**Search for the pressure at which Ti2TaVSi4 (Pmm2) reaches a given volume per atom**

Goal: a volume per atom of 13.6 Å³ for Ti2TaVSi4 (Pmm2), within 0.1 Å³, by varying the pressure. All runs use PET-MAD-S 1.6 in UPET. Only the settings 0, 4, 8, 12 and 16 GPa are available for runs.

The first run, at 12 GPa, gives 13.3 Å³.

So far the value is too low. Given that pressure lowers the volume per atom, 4 GPa is run next and produces 14.1 Å³.

The last two runs give a linear estimate of about 9.0 GPa, so the next run is at 8 GPa, the nearest available setting. It gives 13.6 Å³.

This is within the tolerance, so the search ends.